Which of 10 films with (100) faces has a band gap of 3.466 eV, within 0.200 eV? The band gap is calculated with PBEsol in Quantum ESPRESSO, one candidate at a time. Known values of the mean nearest-neighbour distance, from earlier calculations:

| candidate | crystal structure | film | mean nearest-neighbour distance (Å) |
|---|---|---|---|
| ZnCd4Se2S3(100) | Imm2 | 8.2 Å | 2.4302 |
| Al2Ru(100) | I4/mmm | 12.5 Å | 2.5593 |
| CaSO4(100) | Cmcm | 10.5 Å | 1.6299 |
| CdHg4Te5(100) | I-4m2 | 6.9 Å | 2.7821 |
| LiSiNO(100) | Pca2_1 | 7.8 Å | 1.6889 |
| AlInO3(100) | C2/m | 6.3 Å | 1.8547 |
| NaMgF3(100) | Pnma | 8.2 Å | 2.0071 |
| ZrSi(100) | Pnma | 13.9 Å | 2.5660 |
| Ga3Sb2As(100) | I-4m2 | 8.4 Å | 2.5440 |
| TiAu4(100) | I4/m | 12.9 Å | 2.7650 |

The choice is guided by earlier results for films with (100) faces: where the mean nearest-neighbour distance is larger, the band gap is mostly smaller.

For CdHg4Te5(100), the first candidate, the band gap comes out as 0.776 eV. The last result is too low. A smaller mean nearest-neighbour distance points to ZnCd4Se2S3(100) (2.4302 Å), which gives 1.635 eV. A linear estimate from the last two results gives a mean nearest-neighbour distance of about 1.6801 Å. The closest remaining candidate is LiSiNO(100), with 1.6889 Å. It gives 3.553 eV. That matches 3.466 eV within the tolerance. The search stops after three runs.